Find the biaxial strain in the (100) plane at which Cd2Hg2Te3S (Pm) has a density of 6.67 g/cm³, within 0.01 g/cm³. The runs use PBEsol in Quantum ESPRESSO 7.5. Runs are possible only at -2.4, -1.2, 0, +1.2 and +2.4 %.

Start at -1.2 %: the result is 6.80 g/cm³.

So far the result is too high, and stretching a crystal usually lowers its density. This points to +1.2 %, which gives 6.70 g/cm³.

A linear estimate gives about +1.9 %. The nearest setting that can be run is +2.4 %. It gives 6.67 g/cm³.

This matches 6.67 g/cm³ within the tolerance, which ends the search.